**Finding the pressure that gives NiAs (NiAs type) a prescribed minimum optical phonon frequency**

The minimum optical phonon frequency of NiAs (NiAs type) is to be brought to 125.3 cm⁻¹, with a tolerance of 2.0 cm⁻¹, by varying the pressure. All values are obtained from PBEsol calculations in VASP 6.6.1. The settings at which a calculation may be performed are restricted to 0, 2.5, 5, 7.5 and 10 GPa.

At 0 GPa, the calculation yields 116.0 cm⁻¹. The first run was made at the extreme setting, and the value obtained is too low. Only settings on one side remain, so 2.5 GPa is taken next. It gives 121.2 cm⁻¹. Drawing a straight line through the two most recent results places the target at about 4.5 GPa. The calculation is carried out at 5 GPa, the setting closest to this, giving 129.6 cm⁻¹. No setting meets the tolerance. The neighbouring settings 2.5 GPa and 5 GPa give results on either side of 125.3 cm⁻¹, and the nearer of them, from 2.5 GPa, is 121.2 cm⁻¹. Linear interpolation between the two places the target at about 3.7 GPa.

For reference, every run is summarized below in the order of execution.

| pressure (GPa) | min. optical phonon at Γ (cm⁻¹) |
|---|---|
| 0 | 116.0 |
| 2.5 | 121.2 |
| 5 | 129.6 |